## LiH2N (I-4): the biaxial strain in the (110) plane that gives a chosen minimum direct gap

The question here is the biaxial strain in the (110) plane at which the minimum direct gap of LiH2N (I-4) comes to 3.635 eV, within 0.009 eV. It is answered by calculations with PBEsol in Quantum ESPRESSO. Calculations can be done at -4.5, -3, -1.5 and 0 % and at no other setting.

The first value, obtained at 0 %, is 3.446 eV. A value that is too low at the outermost setting leaves a single direction open. The search therefore continues with -1.5 % and obtains 3.514 eV. A linear estimate from the last two runs puts the target at about -4.2 %. The nearest available setting, -4.5 %, gives 3.633 eV. With this value the target of 3.635 eV is met, and no further run is needed.